**Adjusting the pressure to set the volume per atom of Ba3Ti2SnO9 (P4/mmm)**

Using rigid-ion Morse in LAMMPS, we seek the pressure for which the volume per atom of Ba3Ti2SnO9 (P4/mmm) comes to 12.67 Å³, allowing a tolerance of 0.05 Å³. Runs were possible at 0, 4, 8 and 16 GPa and at no other settings, which limits the question to these points.

At 0 GPa, the initial run gives 13.24 Å³. The value so far was too high. Because pressure lowers the volume per atom, the next run used 4 GPa, which gave 12.93 Å³. Following a linear estimate of about 7.4 GPa from the last two runs, we take the closest available setting, 8 GPa, which gives 12.65 Å³. That is close enough to the target of 12.67 Å³, and the search is complete after three runs.